Picking a crystal by its minimum direct gap from among crystals that contain antimony

Using HISS+SOC in the unnamed code, I searched 9 crystals that contain antimony for a minimum direct gap of 0.975 eV, within 0.060 eV, one calculation at a time. All structures were first relaxed with r2SCAN, and the calculations start from those.

The mean atomic mass is already known for all candidates, as listed here:

```
candidate         mean atomic mass (u)
Cd2Ge2Sb3P (C2)                  95.79
Ga3SbP2 (P3m1)                   65.48
GaIn3Sb4 (Pmm2)                 112.65
Mg2Ge2Sb3P (C2)                  73.77
Ga5Sb2As3 (Imm2)                 81.69
B5SbAs3P (R3m)                   43.16
In2SbAs (Pmn2_1)                106.58
Ga7Sb3As4 (R3m)                  82.36
Al2SbAs (Pmn2_1)                 62.66
```

Among crystals that contain antimony, earlier results suggest that a higher mean atomic mass mostly goes with a smaller minimum direct gap. That gave me a way to choose.

I began with Mg2Ge2Sb3P and got 1.332 eV.

That is too high, so next comes a crystal with a higher mean atomic mass: Ga7Sb3As4, with 82.36 u. It gives 0.149 eV.

Fitting a straight line to the last two results suggests a mean atomic mass of about 76.36 u. The nearest remaining candidate, Ga5Sb2As3 with 81.69 u, gives 0.903 eV.

So the trail goes cold. The rule behind my search, read together with the values already in hand, points to a mean atomic mass somewhere from 73.77 u to 81.69 u. None of the untried crystals has one there. Of everything I computed, Ga5Sb2As3 came nearest, with 0.903 eV.